Which value of the pressure gives TiNiSi4 (F222) the wanted volume per atom

At which pressure does the volume per atom of TiNiSi4 (F222) come to 11.886 Å³, within 0.070 Å³? We answered this with PET-OMat-S calculations in UPET 0.3.1. Only 0, 5, 10 and 20 GPa are available as settings for the runs.

The first run, at 0 GPa, gives 13.325 Å³. The current result is too high. Because pressure lowers the volume per atom, the search moved to 5 GPa, which gave 12.870 Å³. A straight line through the last two runs points to about 15.8 GPa. The run at 20 GPa, the nearest setting, gives 11.877 Å³. This meets the target within the tolerance. The search required three runs.